# Finding the strain along a shortest lattice vector under uniaxial stress that gives ZrHfSe4 (single layer) the wanted minimum optical phonon frequency

This search looks for the strain along a shortest lattice vector under uniaxial stress that brings the minimum optical phonon frequency of ZrHfSe4 (single layer) to 50.5 cm⁻¹, within 0.1 cm⁻¹, using LDA in GPAW. Runs are possible only at 0, +1, +2 and +3 %.

First run at 0 % gives 24.3 cm⁻¹. First run at an end of the range: too low. Remaining settings all lie on one side, and +2 % is next, with 50.8 cm⁻¹.

With the target between the values at 0 % and +2 %, the run at +1 % gives 50.5 cm⁻¹. This is within the tolerance, so the search ends.

The runs, in the sequence they were carried out:

```
strain (%)  min. optical phonon at Γ (cm⁻¹)
0                                      24.3
2                                      50.8
1                                      50.5
```